## Search over pressure for the maximum atomic spin moment of CoNiW4 (R-3m)

Search over pressure for CoNiW4 (R-3m). Target maximum atomic spin moment: 0.481 μB ± 0.007 μB. Method PBEsol, program VASP 6.6.1. We can compute at 0, 3, 6 and 9 GPa, and at no setting in between.

First run at 0 GPa gives 0.618 μB.

Too high on the first run, which already used an extreme setting. The search can only continue on the opposite side. 6 GPa gives 0.531 μB.

Drawing a line through the last two results gives about 9.4 GPa. At 9 GPa the result is 0.476 μB.

The target is met within tolerance after three runs. No further runs.